Matching a target shear modulus within a set of crystals of space group P-3m1

Among 9 crystals of space group P-3m1, one with a shear modulus of 19 GPa, within 3 GPa, was searched for by calculating candidates one by one with PET-OMat-S in UPET 0.3.1.

For each candidate, the table below lists the mean nearest-neighbour distance from earlier calculations.

```
candidate     mean nearest-neighbour distance (Å)
Mg4CdSnO6                                   2.197
FeNi2Ir                                     2.531
MnCrP2                                      2.316
ZnNiSn2                                     2.587
AlGa2N3                                     2.092
Zr8Al4CN3                                   2.458
Al2GaAs3                                    2.661
Ag2Au3Pd4Sn3                                2.798
Ba2LaAl3O9                                  2.110
```

Earlier results for crystals of space group P-3m1 show that those with a larger mean nearest-neighbour distance mostly have a lower shear modulus, and this trend guided the choice of candidates.

The first candidate, MnCrP2, gives a shear modulus of 86 GPa.

Next, Al2GaAs3 was chosen for its larger mean nearest-neighbour distance of 2.661 Å, since the previous value was too high. It yields 30 GPa.

Following the linear estimate of about 2.729 Å for the mean nearest-neighbour distance, the next candidate was Ag2Au3Pd4Sn3 (2.798 Å), which yields 12 GPa.

With the results in hand and the search rule applied, the wanted crystal is expected to have a mean nearest-neighbour distance between 2.661 Å and 2.798 Å. Among the candidates not yet tried, none lies in that range, and the search therefore ends here. The closest value was found for Ag2Au3Pd4Sn3, namely 12 GPa.